Finding the share of Pb replaced by Sn that gives Pb3SeS2 (I4/mmm) a chosen lattice parameter c

The share of Pb replaced by Sn is adjusted until the lattice parameter c of Pb3SeS2 (I4/mmm) lies within 0.0300 Å of 17.8119 Å. Each run uses PBEsol as implemented in VASP. Each calculation must use one of the settings 0, 16.7, 66.7, 83.3 and 100 %. Settings outside this list are not available.

The first run, at 100 %, gives 17.3671 Å. The first run was made at an extreme setting. Its result was too low. This left only the settings on one side as candidates. The next choice was 66.7 %, which gave 17.5342 Å. A linear estimate puts the target at roughly 11 %. The nearest setting, 16.7 %, gives 17.7936 Å. This value is within the tolerance. The search ends after three runs.